Tuning the minimum direct gap of W2SeS3 (single layer) by strain along a shortest lattice vector under uniaxial stress

W2SeS3 (single layer): which strain along a shortest lattice vector under uniaxial stress gives a minimum direct gap of 1.53 eV, to within 0.01 eV? Calculations with PBE in GPAW should answer this. Calculations are limited to the settings 0, +1, +2 and +4 %.

First run at +1 %: 1.69 eV. Since the value is too high and one run cannot show the trend, a run at 0 % follows. It gives 1.74 eV. From a linear estimate the target lies at about +4.2 %. The run at +4 %, as near as is available, gives 1.53 eV. This is close enough to 1.53 eV, so the search ends here, after three runs.